Density of Al7CuRu8 (I4/mmm) as a function of biaxial strain in the (001) plane

Calculations with VASP at the PBEsol level are used to find the biaxial strain in the (001) plane at which Al7CuRu8 (I4/mmm) has a density of 8.31 g/cm³ ± 0.01 g/cm³. The data set contains runs at 0, +0.5, +1 and +1.5 % and at no other settings.

A first calculation at +0.5 % gives 8.37 g/cm³. Value so far: too high. Physically, stretching a crystal usually lowers its density. The search therefore moves to +1.5 %, with the result 8.28 g/cm³. The last two runs, joined by a straight line, give an estimate of +1.17 %. At +1 %, the nearest setting available, the result is 8.33 g/cm³. Between +1 % and +1.5 %, which are neighbours in the set of settings, the result crosses 8.31 g/cm³ without coming within the tolerance. Closest: +1 %, 8.33 g/cm³. Estimated position of 8.31 g/cm³ by linear interpolation: about +1.20 %.